Find the strain along [001] under uniaxial stress at which GeSiC2 (P-4m2) has a transverse strain of -0.250 %, within 0.030 %. The runs use PBEsol in VASP. The search is restricted to -1, -0.5, +0.5 and +1 %, since no other settings can be run.

We begin at -0.5 % and obtain 0.132 %. The value is too high. We know that a crystal that is stretched in one direction usually shrinks across it, so +0.5 % is the setting to try, and it yields -0.129 %. A straight line through the last two runs reaches the target at about +0.96 %. The nearest available setting is +1 %, which gives -0.254 %. This lies within the tolerance, so the search ends after three runs.